Finding a target density for Sr3ZrHfTiO9 (Amm2) by varying the biaxial strain in the (100) plane

At which biaxial strain in the (100) plane does the density of Sr3ZrHfTiO9 (Amm2) reach 6.123 g/cm³, within 0.010 g/cm³? We answer this with calculations using r2SCAN in VASP 6.6.1. Runs are available at -1.5, -0.75, 0, +0.75 and +1.5 % and at no other settings.

A first calculation at 0 % yields 5.987 g/cm³. A value that is too low can be corrected with some basic physics: stretching a crystal usually lowers its density. So we move to −1.5 %. This gives 6.117 g/cm³. This result is close enough to the target, so the search stops after two runs.